## Selecting from crystals of space group P6/mmm that contain hydrogen by density

For 15 crystals of space group P6/mmm that contain hydrogen, the question is which one has a density of 7.0 g/cm³, give or take 0.3 g/cm³. The density of each candidate is calculated in turn with PBE in VASP 6.6.1.

The mean atomic mass is already known for every candidate and is listed below.

```
candidate  mean atomic mass (u)
Cu2H3                     26.02
Na5H                      19.33
MoH2                      32.66
MgH4                       5.67
Tl2Sn2H5                  72.36
ScH3Br2                   34.63
CaPtH2                    59.29
Tl3Ge2H                  126.57
CsTl2H3                   90.78
PrRh3H                    90.13
Ga3H5                     26.78
TbBe2H2                   35.79
Zr2H3                     37.09
LaH                       69.96
MgWH5                     30.46
```

Earlier results for crystals of space group P6/mmm that contain hydrogen show that those with a higher mean atomic mass mostly have a higher density. This guides the choice of candidates.

Starting with CaPtH2, the calculation gives 5.9 g/cm³. Since the value is below the target, a candidate with a higher mean atomic mass is chosen: LaH, at 69.96 u. Its result is 4.0 g/cm³. This does not fit the rule of thumb: the result for LaH is further from the target, showing that mean atomic mass alone does not settle it. The search continues. With the result too low, Tl3Ge2H follows, having a higher mean atomic mass of 126.57 u. It gives 6.8 g/cm³. That makes it the crystal sought, and the search stops after three runs.